The task is to find, among 10 films with (11-20) faces that contain germanium, a crystal whose electron affinity is 3.501 eV within 0.030 eV. Each candidate is calculated in turn with PBE, using the unnamed code.

Table: band gap for each candidate, taken from earlier calculations.

| candidate | crystal structure | film | band gap (eV) |
|---|---|---|---|
| SiGe(11-20) | P3m1 | 7.9 Å, H-capped | 1.25 |
| Si2GeSnC2(11-20) | P3m1 | 3.5 Å | 0.59 |
| Si5Ge(11-20) | P3m1 | 7.8 Å, H-capped | 1.23 |
| SiGe3(11-20) | R3m | 8.0 Å, H-capped | 1.12 |
| Ge3Sn(11-20) | R3m | 8.5 Å, H-capped | 0.65 |
| SnGeSiC(11-20) | R3m | 3.8 Å | 0.84 |
| AuGe2SbTe5(11-20) | P3m1 | 4.3 Å | 0.31 |
| Si2GeC(11-20) | R3m | 3.4 Å | 0.61 |
| Si3Ge2Sn2C3(11-20) | R3m | 3.6 Å | 0.76 |
| Zn3GeO4(11-20) | R3m | 8.5 Å | 0.99 |

Among films with (11-20) faces that contain germanium, a larger band gap mostly goes with a smaller electron affinity, as earlier results show. The search uses this to pick candidates.

First comes Si2GeSnC2(11-20), whose electron affinity is 4.057 eV. Too high, so we move to a larger band gap. For Zn3GeO4(11-20), with 0.99 eV, the result is 4.537 eV. For Zn3GeO4(11-20), the result lies further from the target than before. This shows that the band gap does not determine everything. We are above the target and move to SiGe(11-20), whose band gap of 1.25 eV is larger. This gives 3.351 eV. Joining the last two results by a straight line gives a band gap of about 1.22 eV. Among those left, Si5Ge(11-20), at 1.23 eV, is nearest. Its result is 3.486 eV. The match is within the tolerance, so the search over crystals is complete.